The task is to find the share of Rb replaced by Cs at which the lattice parameter a of Rb2O (antifluorite) reaches 6.9007 Å, within 0.0200 Å, using PBEsol calculations in VASP 6.6.1. The available settings were limited to 0, 12.5, 50, 75 and 100 %.

With the setting at 12.5 %, the first result is 6.7540 Å. The result lies below the target. To find out which way to move, the next run is made at 0 %, which gives 6.7009 Å. Drawing a straight line through the last two results puts the target at about 47 %. Of the available settings, 50 % is nearest, and it gives 6.8937 Å. This is within the tolerance, and the search ends after three runs.

All runs described above are listed below in the order in which they were made.

| share replaced (%) | a (Å) |
|---|---|
| 12.5 | 6.7540 |
| 0 | 6.7009 |
| 50 | 6.8937 |